The aim is to find the share of O replaced by S that brings the lattice parameter a of Ca3SiO (Imma) to 6.58 Å with a tolerance of 0.01 Å. Calculations are carried out at the PBEsol level in the unnamed plane-wave code. The settings considered here are limited to 0, 8.33, 12.5 and 25 %.

At 8.33 %, the first run returns 6.63 Å.

This exceeds the target, and a single run does not indicate the direction of change, so a second run is performed at 0 %, giving 6.58 Å.

Agreement with 6.58 Å is thus achieved within the tolerance, concluding the search after two runs.